**Finding the biaxial strain in the (0001) plane that gives ZnSe (wurtzite) a wanted minimum direct gap**

For ZnSe (wurtzite), we search for the biaxial strain in the (0001) plane that yields a minimum direct gap of 2.131 eV, allowing a deviation of 0.009 eV. Each trial is a calculation with HSE06@PBE in GPAW 26.7.0. Before these calculations, the crystal structures had been relaxed with a different method, namely PBE. For this question we are restricted to runs at -2, -1, 0, +1 and +2 %.

A first calculation at +2 % returns 2.021 eV. The first run already used a setting at one end of the available range, and its value came out too low. Only settings on one side of it are therefore left to try, so the search moves on to 0 %, which gives 2.171 eV. The linear estimate based on the two most recent runs is about +0.5 %. Since +1 % is the nearest setting available, we calculate there and find 2.133 eV. Since this is within the tolerance, no further runs are needed, and the search ends after three runs.